The task is to find the strain along [001] under uniaxial stress at which PdPtGe2 (Pmc2_1) has a volume per atom of 16.097 Å³. A result within 0.007 Å³ counts. We use PBEsol in GPAW. The answer must come from the settings we can actually run. Those are 0, +1, +2 and +3 %, and only those.

We begin with a run at +1 %. It returns 16.050 Å³. We are too low at the moment. Recall that stretching a crystal usually gives it more volume. This points us to +2 %, which gives 16.084 Å³. The last step went the right way, but not far enough. So we go further, to +3 %. It gives 16.120 Å³. Here we must stop. The results for +2 % and +3 % bracket the target of 16.097 Å³. Yet both miss the tolerance, and there is no setting between them. We report +2 % as the closest, with 16.084 Å³. Linear interpolation puts the target near +2.4 %.